## Finding the pressure that gives Si3GeSnC3 (P3m1) the right mean nearest-neighbour distance

The question is which pressure gives Si3GeSnC3 (P3m1) a mean nearest-neighbour distance of 1.955 Å, within a tolerance of 0.002 Å. Each step is a calculation with LDA, carried out in VASP 6.6.1. Because runs can only be performed at 0, 3, 6, 9 and 12 GPa, the question comes down to choosing among these settings.

At 9 GPa, the opening run comes out at 1.946 Å. It is known that pressure usually brings the atoms closer together. Since the value found so far is too low, the search shifts accordingly to 3 GPa, where the result is 1.965 Å. A straight line through the last two runs reaches the target at about 6.2 GPa. The nearest available setting is 6 GPa, which gives 1.955 Å. That is within the tolerance, so the search ends there, after three runs.